A mean nearest-neighbour distance of 2.0342 Å, within 0.0200 Å, is the target for a search among 9 crystals of space group P-1 that contain oxygen. The calculations use r2SCAN in VASP, one candidate after another. The mean atomic mass of each candidate is already known:

```
candidate	mean atomic mass (u)
HfSi2GeO8	36
CsP2H5O8	20
NaP3H2O9	17
Zn2PHO5	27
Na2Co4CuAgO8	36
LaB2ClO4	32
Al2PO5	21
Li2VWO4	39
Al2SiO5	20
```

The search is guided by a trend seen in earlier results for crystals of space group P-1 that contain oxygen: where the mean atomic mass is higher, the mean nearest-neighbour distance is mostly larger as well.

The search starts with NaP3H2O9, which gives 1.4547 Å. Since the value lies below the target, HfSi2GeO8 is chosen next for its higher mean atomic mass of 36 u. It yields 1.8098 Å. To raise the result, a crystal with a higher mean atomic mass is taken: Li2VWO4 (39 u). Its result is 2.0353 Å. This crystal meets the target of 2.0342 Å within the tolerance and is the one that was looked for.